### Target band gap of K3Sb2Cl9 (P321): search over the biaxial strain in the (0001) plane

This search seeks the biaxial strain in the (0001) plane for which the band gap of K3Sb2Cl9 (P321) equals 2.311 eV within 0.010 eV. All runs are PBEsol calculations in VASP. Only the settings -3, -1.5, 0, +1.5 and +3 % are available for calculation.

Starting at +3 %, the result is 2.438 eV. At the starting setting, which lies at one end of the range, the value came out too high. All remaining candidates lie on one side of this setting. Of these, +1.5 % was run next. Its result is 2.370 eV.

A linear estimate from the last two runs places the target near +0.2 %. The run at 0 %, the nearest available setting, gives 2.314 eV. The deviation from 2.311 eV is within the tolerance. In total, the search took three runs.